The question here is which thickness of a hydrogen-capped film with (110) faces gives GeSn (zinc blende) a band gap of 0.49 eV, to within 0.05 eV. Calculations with PBEsol, run in GPAW 26.7.0, are used to answer it. Within this protocol, a run can be made at each of 4.3, 6.5, 8.6 and 10.8 Å, and at no setting outside this list.

At 4.3 Å, the starting point, the calculation gives 1.50 eV.

The value obtained at the extreme setting used first is too high. This leaves only the settings on one side to be examined, beginning with 6.5 Å, for which the calculation gives 0.92 eV.

The value moved toward the target but did not reach it. Going further, to 8.6 Å, gives 0.69 eV.

The last step went the right way but not far enough, so the next run is at 10.8 Å, further on. It gives 0.47 eV.

With this the target of 0.49 eV is met within the tolerance, and the search is complete.

All runs of this procedure are summarised in the following table, in chronological order.

| thickness (Å) | band gap (eV) |
|---|---|
| 4.3 | 1.50 |
| 6.5 | 0.92 |
| 8.6 | 0.69 |
| 10.8 | 0.47 |